The search covers 11 crystals that contain tin and seeks a maximum zone-centre phonon frequency without LO shift of 737.70 cm⁻¹, within 20.00 cm⁻¹. Each step is one SevenNet-0 calculation in SevenNet 0.13.0. From earlier calculations, the candidates have the following volumes per atom:

<table>
<tr><th>candidate</th><th>volume per atom (Å³)</th></tr>
<tr><td>ZrGeSn2O8 (Cmm2)</td><td>12.04</td></tr>
<tr><td>Si5GeSn2 (P-42m)</td><td>23.80</td></tr>
<tr><td>ZnSn3Te4 (Pm-3m)</td><td>30.48</td></tr>
<tr><td>TiGe2SnO8 (Cmmm)</td><td>10.67</td></tr>
<tr><td>Ni3Ag3Au2Sn4 (P2/m)</td><td>18.01</td></tr>
<tr><td>SrTiSnPbO6 (P4/mmm)</td><td>13.19</td></tr>
<tr><td>Zr3Sn (Fm-3m)</td><td>22.41</td></tr>
<tr><td>Si5Sn7 (Cm)</td><td>28.85</td></tr>
<tr><td>CdSnF4 (R-3m)</td><td>15.20</td></tr>
<tr><td>CuAu3Sn4 (Pmma)</td><td>22.80</td></tr>
<tr><td>GeSn4Pb7 (Cm)</td><td>39.94</td></tr>
</table>

For crystals that contain tin, a larger volume per atom has mostly gone with a lower maximum zone-centre phonon frequency without LO shift in earlier results, and the choice follows this.

The first candidate is CdSnF4. Its maximum zone-centre phonon frequency without LO shift comes out as 291.19 cm⁻¹.

To raise the result, the next crystal has a smaller volume per atom: TiGe2SnO8, 10.67 Å³, giving 767.15 cm⁻¹.

A linear estimate puts the target at a volume per atom of about 10.95 Å³. ZrGeSn2O8, at 12.04 Å³, is the nearest remaining candidate and gives 739.95 cm⁻¹.

With this result the target 737.70 cm⁻¹ is met, and this crystal is the answer.